We look for the strain along [0001] under uniaxial stress at which GaN (wurtzite) has a Poisson's ratio of 0.263, within 0.001, using PBEsol calculations in Quantum ESPRESSO 7.5. Calculations are available only at the following settings: -1.6, -0.8, 0, +0.8 and +1.6 %.

The first run, at +1.6 %, gives 0.254. Starting at an extreme setting gave a value below the target. The remaining candidates therefore all lie on one side, and +0.8 % is tried next. The result is 0.259. A straight line through the last two runs reaches the target at about +0.16 %. The nearest available setting is 0 %, which gives 0.263. Here the result meets the tolerance, and the search ends.